# Finding the strain along [100] under uniaxial stress that gives TaNb3Se8 (P2/m) a chosen volume per atom

The task is to find the strain along [100] under uniaxial stress at which TaNb3Se8 (P2/m) has a volume per atom of 22.566 Å³, to within 0.020 Å³. The calculations use r2SCAN in the unnamed plane-wave code. Only the following settings are available for runs: -1.5, -0.75, 0, +0.75 and +1.5 %.

Starting at 0 %, we find 22.472 Å³. The value so far is too low. Since stretching a crystal usually gives it more volume, the next setting should be +1.5 %. The run at +1.5 % gives 22.675 Å³.

From a straight line through the last two points we estimate +0.69 %. The closest setting available is +0.75 %, giving 22.573 Å³. Since this is within the tolerance, the search is finished after three runs.